**Screening crystals that contain lithium by their maximum zone-centre phonon frequency without LO shift**

We wish to identify which of 14 crystals that contain lithium comes within 20.00 cm⁻¹ of a maximum zone-centre phonon frequency without LO shift of 616.62 cm⁻¹. Each candidate is calculated separately in VASP 6.6.1 with PBEsol.

Before we begin, we collect the known values of mean atomic mass for all candidates in a table.

```
candidate	mean atomic mass (u)
LiCdPdSn (F-43m)	86
LiCuSb (P6_3mc)	64
LiCuO2 (C2/m)	26
LiBeP (P4/nmm)	16
Li6NCl3 (P-3m1)	16
Li2MgTa2O7 (I4/mmm)	43
KLiTa2O6 (C2)	50
LiTlGeF6 (F-43m)	44
LiPd2Bi (P4/mmm)	107
LiInSe2 (P-4m2)	70
Li4AgF5 (C2/m)	23
Cs2LiSbI6 (Fm-3m)	116
LiS3I (P6_3)	46
LiCd2 (P6/mmm)	77
```

To choose among the candidates, we can draw on earlier results for crystals that contain lithium. In these, crystals with a higher mean atomic mass mostly have a lower maximum zone-centre phonon frequency without LO shift. The first candidate is LiCuSb, with a calculated maximum zone-centre phonon frequency without LO shift of 285.53 cm⁻¹. We are below the target, so we look for a lower mean atomic mass. The choice falls on LiBeP, with 16 u, which gives 627.35 cm⁻¹. This is the crystal we were looking for, and the search ends here after two runs.